To find which of 10 point defects in crystals that contain tantalum reaches a defect formation energy of 11.596 eV (within 0.400 eV), candidates were run one by one with r2SCAN in VASP.

For each candidate, the outward shift of the neighbours is already known from earlier calculations:

\begin{tabular}{lrrr}
\hline
candidate & crystal structure & defect & mean outward shift of neighbours (Å) \\
\hline
Ta4C3 & R3m & C vacancy (site 1 of 3), cell of 27 atoms & 0.02 \\
TiTaNb2N4 & P3m1 & Ta vacancy, cell of 31 atoms & 0.09 \\
Ta2Mo2CN3 & P3m1 & Mo vacancy (next to 6 N), cell of 31 atoms & 0.02 \\
Ta3CN2 & R32 & C vacancy, cell of 23 atoms & 0.02 \\
TaW2C3 & P-6m2 & C vacancy (next to 6 W), cell of 23 atoms & 0.03 \\
Li2TaNbO6 & R3 & Li-on-Ta antisite, cell of 40 atoms & 0.08 \\
HfTa2C3 & I4/mmm & Hf-on-Ta antisite, cell of 30 atoms & 0.03 \\
NaTaN2 & R-3m & Ta vacancy, cell of 27 atoms & 0.20 \\
TaNb3N4 & P-6m2 & Nb vacancy (site 2 of 2), cell of 31 atoms & 0.05 \\
TaNbN2 & Cm & Ta vacancy (site 1 of 2), cell of 23 atoms & 0.14 \\
\hline
\end{tabular}

As earlier results for point defects in crystals that contain tantalum show, a larger outward shift of the neighbours usually means a higher defect formation energy. Candidates are chosen with this in mind. Starting with the C vacancy in TaW2C3 gives a defect formation energy of 2.148 eV. The value is below target. A larger outward shift of the neighbours should help, so the Ta vacancy in TaNbN2 (outward shift of the neighbours 0.14 Å) was run next and gives 3.440 eV. That is too low, so a crystal with a larger outward shift of the neighbours is next: the Ta vacancy in NaTaN2, with an outward shift of the neighbours of 0.20 Å. It gives 11.817 eV. This is the crystal the search was looking for, so it ends here.